The aim is to find, among 10 films with (100) faces, one with an ionisation energy of 5.58 eV within 0.09 eV. Candidates are calculated one by one using HSE06 in VASP. The crystal structures were relaxed beforehand with r2SCAN.

Values of band gap from earlier calculations are available for all candidates:

```
candidate        crystal structure             film  band gap (eV)
Si2Ge3Sn(100)               Pmn2_1  6.1 Å, H-capped          2.150
In3As2P(100)                 I-4m2            4.3 Å          2.248
Al4GaSb5(100)                 Imm2            8.7 Å          1.359
SrCaTi2O6(100)               I-42m            8.1 Å          3.913
In2AgAsSe2(100)              I-4m2           10.7 Å          0.193
In3SbAsP(100)                 Imm2           10.9 Å          1.136
BaCdPF(100)                 P4/nmm           13.1 Å          1.812
CdHg4S5(100)                  Imm2            6.2 Å          1.887
TiO2(100)                   rutile            9.2 Å          3.968
In2AsN(100)                 Pmn2_1            7.8 Å          1.463
```

Earlier results for films with (100) faces show that those with a larger band gap mostly have a higher ionisation energy, and this guides the choice of the next candidate.

1. The calculation for Si2Ge3Sn(100), the first candidate, yields an ionisation energy of 5.09 eV.
2. As the value falls short of the target, a crystal with a larger band gap is chosen next. This is In3As2P(100), at 2.248 eV, and the result is 5.52 eV.

This crystal meets the target of 5.58 eV, which concludes the search after two runs.